The biaxial strain in its plane is sought at which Sb2Te3 (single layer) has a mean nearest-neighbour distance of 3.0137 Å within 0.0009 Å. Each run is a PBE+D3(BJ) calculation in GPAW 26.7.0. Runs can be performed at -1, -0.5, 0, +0.5 and +1 % and at no other setting.

The search begins at -0.5 %, giving 3.0118 Å. Because stretching a crystal usually moves its atoms apart, a value that is too low calls for a move to +0.5 %. That setting gives 3.0212 Å.

The results at -0.5 % and +0.5 % bracket the target. A run at 0 %, between them, gives 3.0165 Å. The search ends without a match. Settings -0.5 % and 0 % are neighbours whose results bracket 3.0137 Å, yet both fall outside the tolerance. Closest is -0.5 %, at 3.0118 Å, and a straight line between the two results meets the target near -0.30 %.